**Matching a target transverse speed of sound within crystals that contain germanium**

To find a transverse speed of sound of 7.020 km/s within 0.080 km/s among 11 crystals that contain germanium, candidates are calculated one at a time with PET-OMat-S in UPET. From earlier calculations, the candidates have the following volumes per atom.

```
candidate             volume per atom (Å³)
Mo6SiGe (Pm-3)                      14.971
W3Si4Ge2 (Cm)                       14.233
Ni3RuSi2Ge2 (Pm)                    13.312
Nb3Co3SiGe2 (P-62m)                 14.104
Ti2V2Si3Ge (Pm)                     14.384
LaInGe (P-6m2)                      26.713
TiIrGe2 (Pmn2_1)                    16.443
MoGeSnC (Pmm2)                      19.368
Pd3PtSi2Ge2 (Cmc2_1)                15.923
Pt6Si3Ge (C2/m)                     15.567
Si6GeC7 (I-4m2)                     10.706
```

The choice uses the trend found earlier for crystals that contain germanium: a larger volume per atom mostly comes with a lower transverse speed of sound. For the first candidate, Pt6Si3Ge, the transverse speed of sound is 2.144 km/s. Too low. The next candidate has a smaller volume per atom: Si6GeC7, at 10.706 Å³, gives 6.986 km/s. The search therefore ends here, with this crystal as the one sought.